The task is to find, among 9 crystals of space group P3m1, one with a volume per atom of 29.7 Å³, within 0.7 Å³. Candidates are calculated one by one with PET-OMAD-S in UPET. Already known for all candidates is the mean atomic mass, listed here:

\begin{tabular}{lr}
\hline
candidate & mean atomic mass (u) \\
\hline
Ta2W3C2N3 & 98 \\
AlSbPN & 48 \\
Ga6Sb2AsP3 & 69 \\
BaSrHgAs2 & 115 \\
GaIn5Sb6 & 115 \\
PdTeSe & 104 \\
Si7Sn3C2 & 48 \\
Cd6Te3Se2S & 104 \\
YGa3In2N6 & 51 \\
\hline
\end{tabular}

Earlier results for crystals of space group P3m1 show that a higher mean atomic mass mostly goes with a larger volume per atom. This guides the choice among these candidates.

The search begins with YGa3In2N6. The result is 13.8 Å³. The result is below the target, so we pick a crystal with a higher mean atomic mass. This is BaSrHgAs2, with 115 u. It yields 29.8 Å³. This crystal is the one we were looking for. The search ends after two runs.